We used the unnamed code with r2SCAN to work out which strain along [100] under uniaxial stress gave Ga (Cmce) a volume per atom of 19.14 Å³, allowing 0.01 Å³ either way. Only the settings -1, -0.5, 0, +0.5 and +1 % are admissible for the calculations.

We started at 0 % and got 19.18 Å³. Since stretching a crystal usually gives it more volume, and our value was too high, we went to -1 % next. It came out at 19.09 Å³.

Joining the last two results with a straight line pointed to about -0.44 % for the target. The run at -0.5 %, the nearest available setting, gave 19.14 Å³. This result was close enough to the target of 19.14 Å³, and the search ended after three runs.